# Which of the films that contain silver has the ionisation energy I am after

Goal: among 12 films that contain silver, one with an ionisation energy of 6.59 eV, within 0.06 eV. I run SCAN in VASP on the candidates one after the other. The structures are not relaxed at this level. I took them from an r2SCAN relaxation done beforehand.

Listing the band gap of each candidate, taken from calculations done before:

| candidate | crystal structure | film | band gap (eV) |
|---|---|---|---|
| InAgS2(010) | Pna2_1 | 8.2 Å | 1.6 |
| Ag3PSe4(100) | Pmn2_1 | 15.7 Å | 1.2 |
| AgGaS2(110) | I-42d | 4.1 Å | 2.9 |
| NaAgCl2(001) | – | 11 Å, Na at the surface | 2.3 |
| BaAgAs(11-20) | P6_3/mmc | 11.4 Å | 0.2 |
| Ag2SO4(010) | Fddd | 14.2 Å | 1.6 |
| AgCl(001) | – | 11 Å, Ag at the surface | 1.5 |
| CuAgCl2(001) | – | 11 Å, Cu at the surface | 0.8 |
| Ag4TeSe(010) | Pc | 8.7 Å | 0.7 |
| InAgSe2(110) | I-42d | 8.6 Å | 1.4 |
| LiAgCl2(001) | – | 11 Å, Li at the surface | 2.5 |
| AgReO4(001) | I4_1/a | 5.7 Å | 2.2 |

Earlier results for films that contain silver show that those with a larger band gap mostly have a higher ionisation energy. I use this to choose the next candidate.

I started with NaAgCl2(001) and got 5.01 eV. Too low. I moved to AgGaS2(110), whose band gap is larger (2.9 eV), and got 6.55 eV. Close enough to 6.59 eV. This is the one.